## Selection by formation energy among crystals of space group P-3m1

The aim is to find which of 14 crystals of space group P-3m1 has a formation energy of −0.5605 eV/atom, within 0.1000 eV/atom. The formation energy is calculated for one candidate at a time with r2SCAN in VASP. The table below lists the mean nearest-neighbour distance of each candidate as obtained in earlier calculations.

```
candidate   mean nearest-neighbour distance (Å)
SrAg2Se2                                 2.8171
Hf2N2O                                   2.1513
Sc9InSn2B3                               2.5226
Al2GaAs3                                 2.6349
Pb2SeS                                   3.0315
TaNb2CN2                                 2.1874
AlNi2                                    2.4024
Y2NbTe2S                                 2.7961
Sc2Al3InN6                               2.1230
LuScAl2O6                                1.9168
LuYAl2O6                                 1.9239
Bi2SbTe3                                 3.1984
Sr2CaSe3                                 3.0673
In4Cu7Pd                                 2.6312
```

Earlier results for crystals of space group P-3m1 show that a larger mean nearest-neighbour distance mostly goes with a higher formation energy. This tendency guided the choice of candidates.

The first calculation, for TaNb2CN2, yields a formation energy of −0.9767 eV/atom.

This result is too low, so a crystal with a larger mean nearest-neighbour distance is taken next: AlNi2, with 2.4024 Å. It gives −0.5033 eV/atom.

Its value lies within the tolerance, and it is thus the crystal sought.